Calculations with PBE in VASP are used to search 13 films that contain fluorine for one with a surface energy of 0.20 J/m², within 0.03 J/m². Only one candidate is calculated at a time.

The following values of the mean nearest-neighbour distance are available from earlier calculations.

```
candidate	crystal structure	film	mean nearest-neighbour distance (Å)
PbF2(111)	fluorite	10.4 Å	2.53
NaYF4(11-20)	R-3m	5.9 Å	2.20
MgF2(001)	rutile	6.2 Å	1.91
LaTaN2F2(110)	Cmc2_1	7.5 Å	2.01
RbF(001)	rock salt	14.4 Å	2.84
CsSbF6(11-20)	R-3	4.1 Å	2.06
CaClF(11-20)	P6_3/mmc	3.9 Å	2.39
ZnF2(001)	rutile	4.8 Å	1.90
RbNaTiF6(110)	F-43m	12.0 Å	2.05
LiF(110)	rock salt	7.2 Å	1.94
LaOF(110)	half-Heusler	8.2 Å	2.36
Cs2GaAgF6(110)	Fm-3m	12.7 Å	2.22
VF2(001)	rutile	6.6 Å	2.02
```

For films that contain fluorine, earlier results indicate that the surface energy is mostly lower where the mean nearest-neighbour distance is larger. This trend is used in choosing the next candidate.

VF2(001) is calculated first. The result is 0.93 J/m². As the result is too high, RbF(001) is taken next, its mean nearest-neighbour distance of 2.84 Å being larger. The calculation gives 0.15 J/m². As the result is too low, PbF2(111) is taken next, its mean nearest-neighbour distance of 2.53 Å being smaller. The calculation gives 0.20 J/m². The search is concluded here, as this crystal gives the required value.